Question: at what thickness of a film with (010) faces does the minimum direct gap of MgSiN2 (Pna2_1) reach 3.18 eV, within 0.01 eV? I answered this with PBEsol calculations in GPAW 26.7.0. There are no runs outside 6.5, 9.7, 12.9 and 16.2 Å, so intermediate settings cannot be checked.

A first run at 12.9 Å yields 3.27 eV. The value is above target. To find the direction, a second run at 9.7 Å gives 3.18 eV. The target was 3.18 eV, and this result is within the tolerance, which ends the search.